Runs at different values of the strain along [0001] under uniaxial stress were performed with PBEsol in Quantum ESPRESSO 7.5 in order to bring the density of HfSiC2 (R3m) to 7.406 g/cm³, within 0.007 g/cm³. The set of settings for which runs are possible is limited to -2, -1, 0, +1 and +2 %.

A first run at 0 % gives 7.339 g/cm³. It is known that stretching a crystal usually lowers its density. With the value so far too low, -1 % was therefore calculated next, giving 7.374 g/cm³. The last two runs define a straight line that meets the target near -1.9 %. The closest setting that can be used is -2 %, which gives 7.407 g/cm³. This is within the tolerance of the target, 7.406 g/cm³, and the search was ended after three runs.